The task in this exercise is to find the biaxial strain in the (0001) plane that brings the volume per atom of BiSb5Te6 (P3m1) to 31.76 Å³, to within 0.03 Å³, using PBE+D3(BJ) as implemented in VASP 6.6.1. Calculations are available only at the following settings: 0, +0.8, +1.6 and +2.4 %.

We begin at +2.4 % and obtain 32.20 Å³. Recall that stretching a crystal usually gives it more volume. The value so far being too high, the next run takes +1.6 %, and the result is 31.98 Å³. Drawing a straight line through the last two points gives an estimate of about +0.80 %. We run the nearest setting, +0.8 %, and get 31.75 Å³. Since this result is within the tolerance of the target, no further run is needed.